Search over biaxial strain in the (001) plane for the volume per atom of TiSi2C3 (I-4m2)

Target: volume per atom of 11.330 Å³ for TiSi2C3 (I-4m2), within 0.020 Å³. Setting to vary: biaxial strain in the (001) plane. Calculations with PBEsol in VASP. We can compute at 0, +1, +2 and +3 % and at no other settings.

First calculation at 0 % gives 11.198 Å³.

The result is too low. From physics, stretching a crystal usually gives it more volume. So the search goes to +2 %. It gives 11.445 Å³.

From a straight line through the last two results: about +1.1 %. Nearest setting, +1 %, gives 11.324 Å³.

This meets the target of 11.330 Å³. Done after three runs.